This section searches 12 films that contain indium for a surface energy of 0.70 J/m² within 0.03 J/m², calculating one candidate after another with r2SCAN in VASP. Values of mean nearest-neighbour distance for the candidates, from earlier calculations:

```
candidate           crystal structure    film  mean nearest-neighbour distance (Å)
Al3GaIn2As3P3(010)                 Cm   6.1 Å                                 2.39
AlIn2SbP2(010)                   Imm2   6.4 Å                                 2.53
InAuSb2(11-20)                   P3m1   8.6 Å                                 2.69
GaIn2SbAs2(010)                  Imm2   6.4 Å                                 2.57
ZnIn4P4S(11-20)                   R3m   4.1 Å                                 2.41
InI(010)                         Cmcm  12.4 Å                                 3.20
Al2In(11-20)                CdI2 type   4.5 Å                                 2.89
InBiTe2(11-20)                   R-3m   6.7 Å                                 3.10
InN(001)                    rock salt  14.0 Å                                 2.32
InSb(110)                 zinc blende   4.6 Å                                 2.79
GaIn2Sb3(010)                    Imm2   6.8 Å                                 2.75
Ga3In2As5(010)                     Cm   8.2 Å                                 2.48
```

Among films that contain indium, a larger mean nearest-neighbour distance has in earlier results mostly gone with a lower surface energy. The choice of candidates follows this rule.

Run 1: Al3GaIn2As3P3(010), 0.87 J/m².

The result exceeds the target. The next candidate has a larger mean nearest-neighbour distance: GaIn2SbAs2(010) (2.57 Å), giving 0.62 J/m².

A straight line through the last two results puts the target at a mean nearest-neighbour distance of about 2.51 Å. Of the crystals left, AlIn2SbP2(010) comes nearest, with 2.53 Å, and gives 0.72 J/m².

This crystal is the one sought, and the search ends after three runs.